HfWO5 (Pmn2_1): adjusting pressure to reach a set band gap

Runs with PBE in SIESTA search for the pressure that brings the band gap of HfWO5 (Pmn2_1) to 0.885 eV, within 0.010 eV. Geometries were taken from r2SCAN relaxations done before these calculations. Runs are possible only at 0, 4, 8 and 16 GPa.

At 0 GPa, the first result is 0.954 eV. Already at an end of the range, the first run gave a value that is too high. That leaves settings on one side only. Next is 8 GPa, which gives 0.834 eV. A straight line through the last two runs reaches the target near 4.6 GPa. The nearest available setting is 4 GPa, which gives 0.880 eV. This lies within the tolerance. Done in three runs.